Among 15 carbon-doped crystals, one is sought whose substitution energy equals 4.18 eV within 0.10 eV. Each candidate is calculated in turn with SevenNet-l3i5 in SevenNet.

Earlier calculations give the change in volume per atom of each candidate, as listed in the following table.

| candidate | crystal structure | defect | change in volume (%) |
|---|---|---|---|
| Zr3InN2 | P6_3/mmc | C-doped, cell of 36 atoms | 0.4 |
| NbO | Pm-3m | C-doped, cell of 24 atoms | 0.8 |
| Ga6PN5 | Cm | C-doped, cell of 24 atoms | 0.1 |
| Li2Zn2AsP | R3m | C-doped, +1.2% biaxial strain in the (0001) plane, cell of 24 atoms | -2.3 |
| ScAl2N3 | P-3m1 | C-doped, cell of 36 atoms | 0.5 |
| AlGa2In3N6 | Cm | C-doped, cell of 36 atoms | 0.5 |
| Ge3N4 | P31c | C-doped, cell of 28 atoms | 1.0 |
| AlIn5N6 | P3m1 | C-doped, cell of 36 atoms | 0.3 |
| Sc5InN6 | P-3m1 | C-doped, cell of 36 atoms | 0.6 |
| Ti3Nb2N5 | C2/m | C-doped, cell of 30 atoms | 0.4 |
| SrTiO3 | I4/mcm | C-doped, cell of 40 atoms | 1.2 |
| AlB5N6 | Cm | C-doped, cell of 48 atoms | 0.5 |
| Ca2NCl | P-3m1 | C-doped, cell of 36 atoms | 1.1 |
| Zr3HfN4 | C2/m | C-doped, cell of 32 atoms | 0.5 |
| TaN | WC type | C-doped, cell of 36 atoms | 0.1 |

Among carbon-doped crystals, a larger change in volume per atom has mostly gone with a higher substitution energy in earlier results, and the search makes use of this.

The first candidate is C-doped AlIn5N6, whose substitution energy comes out as 2.28 eV. The result lies below the target, so the search turns to C-doped SrTiO3, whose change in volume per atom of 1.2 % is larger. Its calculated value is 7.58 eV. From the last two results, a linear estimate puts the target at a change in volume per atom of about 0.6 %. The best match among the remaining candidates is C-doped Sc5InN6, with 0.6 %. It gives 3.01 eV. The last two results, joined by a straight line, indicate a change in volume per atom of about 0.8 %. The next candidate is therefore C-doped NbO, whose change in volume per atom of 0.8 % is closest, and the calculation gives 4.22 eV. This is close enough to the target of 4.18 eV, and the search among the crystals ends here.